Among 14 crystals that contain indium, we look for a band gap of 1.10 eV within 0.10 eV. Candidates are run one after another, with AM05 in Quantum ESPRESSO. The structures were relaxed beforehand with PBE. Known values of the mean atomic mass for the candidates:

| candidate | mean atomic mass (u) |
|---|---|
| Lu2InN3 (Immm) | 84.46 |
| AlIn3As2P2 (Fmm2) | 72.90 |
| AlInBi2 (P-4m2) | 139.94 |
| InCuSn2O6 (R3) | 51.18 |
| ScAlIn2O6 (R3) | 39.76 |
| Sc2InN3 (Immm) | 41.13 |
| In3Pd8Bi (P-6m2) | 117.07 |
| Sc2AlInN4 (C2/m) | 35.97 |
| Cs2InAuBr6 (I4/mmm) | 105.70 |
| AlInAsP (I2_12_12_1) | 61.92 |
| Al2InSb3 (P3m1) | 89.01 |
| ScAlGaInO6 (Cm) | 35.25 |
| GaIn2Sb2As (P3m1) | 102.97 |
| Y2AlInN4 (I-4m2) | 46.96 |

Earlier results show a trend for crystals that contain indium. A higher mean atomic mass usually comes with a smaller band gap. We choose candidates with this in mind.

The first candidate is ScAlIn2O6. Its band gap comes out as 2.60 eV.

The value is above the target. We move to a higher mean atomic mass and try GaIn2Sb2As (102.97 u), which gives 0.00 eV.

The linear estimate is a mean atomic mass of about 76.23 u. The closest remaining candidate is AlIn3As2P2, at 72.90 u, which gives 0.39 eV.

Too low. Next is Sc2InN3, whose mean atomic mass is lower, at 41.13 u. The result is 1.09 eV.

This crystal is the one we were looking for.